The aim was to find which of 11 crystals that contain indium had a Fermi velocity of 9.046 ×10⁵ m/s, within 0.300 ×10⁵ m/s. The Fermi velocity was calculated with LDA in GPAW, one candidate at a time. The crystal structures had been relaxed beforehand with PBE. The candidates and their known values of mean atomic mass were as follows.

```
candidate             mean atomic mass (u)
GaInAsN (P3m1)                       68.37
InAu (CsCl type)                    155.89
InP (NiAs type)                      72.90
ScIn3 (Cu3Au type)                   97.35
In2Au (antifluorite)                142.20
AlInTe2 (R-3m)                       99.25
In2AuSn (P-3m1)                     136.33
InNi (CsCl type)                     86.76
InCu (P4/mmm)                        89.18
CrAlInCu (P4mm)                      64.34
MnAlInCu (P4mm)                      65.07
```

The choice of candidates followed earlier results for crystals that contain indium, in which a higher mean atomic mass mostly came with a higher Fermi velocity. The search started with MnAlInCu, for which the result was 3.984 ×10⁵ m/s. Since the value was below the target, the search moved to a higher mean atomic mass with In2AuSn, at 136.33 u, which gave 9.038 ×10⁵ m/s. This crystal was the one sought, and no further candidates were examined.